The task: find the pressure at which the lattice parameter c of TaNb2VN4 (R3m) comes to 29.941 Å, within 0.002 Å. The runs use PBE in VASP. Each run must use one of the listed settings. These are 0, 1.5, 3 and 4.5 GPa.

We start at 0 GPa. The result is 30.074 Å. Our value is too high. Because pressure usually shortens the lattice parameters, the search moves toward 1.5 GPa. That run gives 30.017 Å.

The linear estimate from the last two runs is 3.5 GPa. Nearest to that is 3 GPa, which gives 29.941 Å. The result matches 29.941 Å within the tolerance. We stop here.